I tried to determine the biaxial strain in the (0001) plane at which GaInAs2 (P3m1) reaches an in-plane stress of -1.7 GPa, allowing a deviation of 0.2 GPa. All runs were done with GFN1-xTB in tblite 0.8.0. The settings available to me were -1.6, -0.8, +0.8 and +1.6 %, and no others.

My first run, at +1.6 %, gave 1.6 GPa.

The value so far was too high. Since more stretching needs more tensile stress, I moved to -0.8 %, which gave -0.8 GPa.

A straight line through the last two runs reaches the target at about -1.70 %. The nearest setting I could use was -1.6 %, and it gave -1.7 GPa.

Because this result is within the tolerance of the target, I did not need any further runs.